### SiO2 (rutile): finding the right strain along [100] under uniaxial stress for a target density

Take SiO2 (rutile). Which strain along [100] under uniaxial stress gives it a density of 4.10 g/cm³, to within 0.01 g/cm³? We'll find out by running PET-OMat-S in UPET. The choices are -3, -1.5, 0, +1.5 and +3 %. Those are the only settings we can run.

We start at 0 %. That gives 4.13 g/cm³.
Our value is too high. Because stretching a crystal usually lowers its density, the next step is +1.5 %. It gives 4.10 g/cm³.
Close enough to 4.10 g/cm³. We can stop.